This part searches for a value of the share of Zr replaced by Ti that brings the band gap of Zr2N2O (I4/mmm) to 2.021 eV. Results within 0.050 eV count as a match. The method is r2SCAN, and the program is the unnamed code. The calculations can only be done at 0, 25, 50, 75 and 100 %.

The first calculation is at 50 %. The result is 1.365 eV.
The result is below the target. With only one run, the direction is not yet known. A second run at 25 % gives 1.575 eV.
The last step was in the right direction. More of the same change is needed. The run at 0 % gives 2.041 eV.
This value is close enough to 2.021 eV. No further runs are needed.
Interpolation between the runs suggests that 2.021 eV is reached exactly at about 1.1 %.